**Finding the pressure that gives MoSeO4 (Cmmm) a chosen lattice parameter c**

At which pressure does the lattice parameter c of MoSeO4 (Cmmm) reach 4.5261 Å, within 0.0030 Å? Calculations with LDA in CP2K answer this. Only 0, 2.5, 5 and 7.5 GPa are possible as settings for the runs.

The first run, at 0 GPa, gives 4.5910 Å.
The current result is too high, and pressure usually shortens the lattice parameters. The search therefore continues with 5 GPa, which gives 4.5458 Å.
Drawing a straight line through the last two results puts the target near 7.2 GPa. The next run is at 7.5 GPa, the nearest setting available, and gives 4.5253 Å.
That meets the target within the tolerance, so the search finishes with three runs.

For reference, the runs described so far are listed below in their original order.

| pressure (GPa) | c (Å) |
|---|---|
| 0 | 4.5910 |
| 5 | 4.5458 |
| 7.5 | 4.5253 |